This section describes a search among 13 crystals that contain nitrogen for a minimum direct gap of 4.8 eV, allowing 0.2 eV. Candidates are calculated one at a time with PBE in VASP 6.6.1.

The table below lists the mean nearest-neighbour distance of each candidate, as known from earlier calculations.

```
candidate	structure	mean nearest-neighbour distance (Å)
MgGe2PbN4	Cm	1.944
TiGeN2O	Cc	1.817
Sc2AlN3	I-4m2	2.028
MgSiN2	Pna2_1	1.836
AlGa2N3	Imm2	1.924
HfSiN2O	Cm	1.779
TaCuN2	R-3m	1.924
HfSi4GeN8	Pm	1.773
Si2N2O	Cmc2_1	1.677
Al5P4N	Imm2	2.198
Sc2InBN4	Cm	1.790
Sc7GaN8	P2/m	2.231
YScInN3	Imm2	2.310
```

For crystals that contain nitrogen, earlier results indicate that the minimum direct gap is mostly smaller where the mean nearest-neighbour distance is larger. The choice of candidates follows this trend.

Starting with TiGeN2O, we obtain a minimum direct gap of 2.6 eV. We are below the target, so a crystal with a smaller mean nearest-neighbour distance comes next. For Si2N2O, with 1.677 Å, the value is 4.9 eV. This value lies within the tolerance of the target, so this crystal is the one we were looking for.